### Dependence of the minimum direct gap of ZrO2 (Pca2_1) on biaxial strain in the (001) plane

This section determines, by HSE06@PBE calculations in GPAW, the biaxial strain in the (001) plane that brings the minimum direct gap of ZrO2 (Pca2_1) to 5.97 eV within 0.01 eV. The geometries were taken from a prior relaxation with r2SCAN. Runs can be performed at -2, -1, 0, +1 and +2 %, and at no other setting.

The search begins at +1 %, where the value obtained is 6.05 eV. Result above target, direction unknown. Second run at 0 %: 6.04 eV. Since the value approached the target without reaching it, the setting is moved further, to -2 %, giving 5.90 eV. The linear estimate based on the last two runs is -1.0 %. At -1 %, the nearest setting available, the result is 5.97 eV. With this result the target of 5.97 eV is reached within the tolerance, and the search stops.